## Finding a crystal with a wanted linear thermal expansion coefficient at 300 K among crystals with the Heusler structure that contain ruthenium

A linear thermal expansion coefficient at 300 K of 6.05 ×10⁻⁶/K, within 0.20 ×10⁻⁶/K, is wanted from one of 10 crystals with the Heusler structure that contain ruthenium. Calculations with PBEsol in VASP 6.6.1 test the candidates one after another. From earlier calculations, the candidates have these formation energies:

```
candidate  formation energy (eV/atom)
TiNbRu2                       -0.4610
LuRu2Sn                       -0.3825
LiGa2Ru                       -0.3473
LiAl2Ru                       -0.4741
AlRu2Mo                       -0.2929
Al2NiRu                       -0.6840
NbAlRu2                       -0.6392
TaGaRu2                       -0.5609
Ga2IrRu                       -0.4245
LiIn2Ru                       -0.1611
```

Earlier results for crystals with the Heusler structure that contain ruthenium link the two properties: a higher formation energy usually means a larger linear thermal expansion coefficient at 300 K. We use this to choose.

The first candidate is AlRu2Mo. Its linear thermal expansion coefficient at 300 K comes out as 7.90 ×10⁻⁶/K.

This lies above the target. We move to a lower formation energy and pick Ga2IrRu (-0.4245 eV/atom). It gives 9.39 ×10⁻⁶/K.

Ga2IrRu breaks the rule, since its result moved away from the target. The formation energy alone does not decide. We continue. We need to come down, so we choose NbAlRu2, whose formation energy is lower, at -0.6392 eV/atom. This gives 6.07 ×10⁻⁶/K.

This crystal fits. No further candidate is needed.